Calculations with r2SCAN+D3(BJ)-ATM in the unnamed plane-wave code are performed on one candidate at a time to find which of 11 crystals of space group R3m that contain oxygen has a formation energy of -1.766 eV/atom, within 0.080 eV/atom. Values of the mean nearest-neighbour distance are available from earlier calculations for all candidates and are collected in the table below.

| candidate | mean nearest-neighbour distance (Å) |
|---|---|
| Mg3CdSiSnO8 | 1.88 |
| Zn3CdSiSnO8 | 1.89 |
| KNaNb2O6 | 2.04 |
| RbBrO3 | 1.94 |
| MgZn3SiSnO8 | 1.87 |
| KLiNb2O6 | 1.98 |
| RbKNb2O6 | 2.07 |
| KNbO3 | 2.07 |
| RbTaO3 | 2.11 |
| NaMoSO | 2.27 |
| K2BrClO6 | 1.84 |

Earlier results for crystals of space group R3m that contain oxygen show that those with a larger mean nearest-neighbour distance mostly have a lower formation energy. This trend was used to guide the choice of candidates.

For K2BrClO6, the first crystal calculated, the formation energy comes out as -0.792 eV/atom.

To lower the result, a crystal with a larger mean nearest-neighbour distance is selected: KLiNb2O6 (1.98 Å). Its calculation yields -2.749 eV/atom.

Linear estimation based on the previous two results points to a mean nearest-neighbour distance of about 1.91 Å. Accordingly, Zn3CdSiSnO8, with 1.89 Å, is calculated next, giving -1.816 eV/atom.

This crystal meets the target within the tolerance and is thus the one being looked for.